**The pressure required for a chosen density in NiSi2 (fluorite)**

In this exercise, the pressure is varied until the density of NiSi2 (fluorite) equals 4.982 g/cm³ within 0.020 g/cm³. The values are calculated with PBEsol using Quantum ESPRESSO. The admissible settings for a run are 0, 4, 8 and 12 GPa. No other values can be treated.

At 0 GPa, the initial run gives 4.874 g/cm³. We know from physics that pressure raises the density. With the present value too low, the appropriate next setting is 4 GPa, and the calculation there gives 4.982 g/cm³. This value is close enough to 4.982 g/cm³, and the search is complete after two runs.